## Tuning the volume per atom of Li (fcc) by share of Li replaced by Cu

The aim was to find the share of Li replaced by Cu at which Li (fcc) has a volume per atom of 12.3 Å³, to within 0.4 Å³, using PET-OMAD-S calculations in UPET. Calculations are available only at 0, 25, 50, 75 and 100 %, so the answer is limited to these settings.

The first run, at 75 %, gives 11.4 Å³. Since the value is too low and one run cannot tell which way to go, we checked 50 % as well and found 12.3 Å³. The result falls within the tolerance, so no further runs are needed. In total the search took two runs.